# Finding the biaxial strain in the (001) plane that gives GaP (zinc blende) a chosen density

We want to find the biaxial strain in the (001) plane at which GaP (zinc blende) has a density of 3.965 g/cm³, within 0.010 g/cm³. To find it, we use calculations with PBE+D3(BJ), carried out in SIESTA 5.4.2. Calculations are available only at the following settings: -2.4, -1.2, 0, +1.2 and +2.4 %.

We start at +1.2 % and obtain 4.016 g/cm³. The value so far is too high. Since stretching a crystal usually lowers its density, the next setting should lie on the side this indicates, so we try +2.4 %. It gives 3.966 g/cm³. That is close enough to 3.965 g/cm³, and the search stops after two runs.